**Finding the biaxial strain in the (001) plane that gives GeSnO2 (P4mm) a wanted volume per atom**

At which biaxial strain in the (001) plane does the volume per atom of GeSnO2 (P4mm) reach 16.5 Å³, within 0.1 Å³? To answer this, calculations with rVV10 in VASP are run at several settings. The calculations, however, can only be carried out at -4.5, -3, -1.5 and 0 %, and at no other settings.

Starting at −4.5 %, we obtain 15.9 Å³. The result up to this point is too low. It is known that stretching a crystal usually gives it more volume, so the setting has to be shifted accordingly, and with −3 % the calculation gives 16.2 Å³. The linear estimate based on the two most recent runs is about −1.5 %. Since −1.5 % is the nearest setting available, we calculate there and find 16.5 Å³. This lies within the tolerance of the target, so the search ends here.